The ionisation energy of SiGe (P-6m2) as a function of thickness of a hydrogen-capped film with (11-20) faces, with a search for a target value

Here I determine, with PBEsol0 calculations in the unnamed code, the thickness of a hydrogen-capped film with (11-20) faces at which SiGe (P-6m2) has an ionisation energy of 5.5 eV within 0.1 eV. Before these calculations, the structures were relaxed with r2SCAN. Runs were possible only at 5.9, 7.8, 9.8 and 11.7 Å, so the answer is limited to these settings.

At 11.7 Å, the first result is 5.1 eV. The first run uses the setting at one end of the range and gives a value that is too low. Only settings on one side remain, so 7.8 Å comes next. It gives 5.5 eV. This result is within the tolerance, which ends the search after two runs.